Runs with PBEsol in GPAW are used to find the biaxial strain in the (0001) plane at which CoCu (NiAs type) reaches a mean nearest-neighbour distance of 2.4701 Å. A deviation of up to 0.0020 Å is accepted. The settings available for runs are 0, +0.5, +1 and +1.5 %, and no others.

A run at 0 % comes first. It gives 2.4628 Å. The value so far is too low. We know that stretching a crystal usually moves its atoms apart. This points to +1 % as the next setting. It gives 2.4875 Å. A linear estimate from the last two runs points to about +0.30 %. We run at +0.5 %, the closest setting available. The result is 2.4752 Å. The search ends without a match. Settings 0 % and +0.5 % are neighbours, and 2.4701 Å falls between their results. Neither lies within the tolerance. Closest is +0.5 %, which gives 2.4752 Å. Interpolating between the two results gives about +0.29 %.